### Identification of a crystal with a given lattice parameter a among crystals of space group R3

Among 9 crystals of space group R3, one with a lattice parameter a of 5.52 Å, within 0.05 Å, was sought. The lattice parameter a was calculated for one candidate at a time with GPAW at the PW91 level.

The mean atomic mass, already known for each candidate, is listed in the following table.

| candidate | mean atomic mass (u) |
|---|---|
| KNaTa2O6 | 52 |
| Li2ZrWO6 | 38 |
| ScGa3O6 | 35 |
| ScIn3O6 | 49 |
| VCr3Si4 | 40 |
| Li2TaNbO6 | 38 |
| ScAl2InO6 | 31 |
| ScGaIn2O6 | 44 |
| Co3IrSi3Ge | 66 |

In earlier results for crystals of space group R3, candidates with a higher mean atomic mass mostly showed a larger lattice parameter a as well. The search is directed accordingly.

1. The calculations began with Li2ZrWO6, whose lattice parameter a came out as 5.23 Å.
2. The value falls short of the target. Accordingly, ScGaIn2O6, whose mean atomic mass is higher at 44 u, was calculated next and yielded 5.38 Å.
3. A linear estimate from the last two results placed the target at a mean atomic mass of about 50 u. The nearest candidate left was ScIn3O6 (49 u), which gave 5.50 Å.

This crystal is therefore the one that was sought, and the search is ended.